## The share of Se replaced by S required for a chosen in-plane Young's modulus in ZrHf2Se6 (single layer)

At which share of Se replaced by S does the in-plane Young's modulus of ZrHf2Se6 (single layer) come to 52.30 N/m, to within 0.70 N/m? We answer this question with SevenNet-l3i5 calculations in SevenNet. Runs may be carried out at 0, 33.3, 50, 83.3 and 100 %, and at no other settings.

We begin at 50 %, which yields 56.86 N/m. This is too high. With a single run the direction is not yet known, so a second run is made at 33.3 %. It gives 54.57 N/m. We have moved the right way but have not yet gone far enough. A run at 0 % gives 51.99 N/m. This lies within the tolerance of the target, and the search ends here after three runs.

The runs described above are collected in the following table, in the order in which they were carried out.

| share replaced (%) | in-plane Young's modulus (N/m) |
|---|---|
| 50 | 56.86 |
| 33.3 | 54.57 |
| 0 | 51.99 |